To find the pressure giving Sr2ZrTiO6 (Pmm2) a band gap of 2.730 eV (tolerance 0.007 eV), a series of r2SCAN calculations was run in VASP 6.6.1. Permitted settings for the runs: 0, 2, 4, 6 and 8 GPa.

The first run, at 0 GPa, gives 2.862 eV. Run 1 was made at an extreme setting. Its result exceeds the target, which leaves the settings on one side as the only candidates. 2 GPa follows and yields 2.814 eV.

A straight line through the last two points meets the target at about 5.5 GPa, so the next run is at 6 GPa, the nearest available setting. It gives 2.749 eV. A linear estimate from the last two points puts the target near 7.2 GPa. The run at 8 GPa, the closest available setting, gives 2.729 eV. The result is within the tolerance, so no further runs are needed. Total: four runs.